This search looks for the pressure that brings the lattice parameter c of CoRuSi4 (R-3m) to 20.44 Å within 0.02 Å, using VASP with PBE. Only the following settings are available for runs: 0, 3, 6 and 12 GPa.

We start at 0 GPa and get 20.55 Å. Running 3 GPa next gives 20.47 Å. This setting was chosen because the value was too high and pressure usually shortens the lattice parameters. We keep going the same way, now to 6 GPa, since the last step did not reach the target. The result is 20.39 Å. Neither 3 GPa nor 6 GPa gives a result within the tolerance, although the target 20.44 Å lies between them and no setting sits in between. We report 3 GPa as the closest, with 20.47 Å. Drawing a straight line between the two results suggests the target would be reached near 4.1 GPa.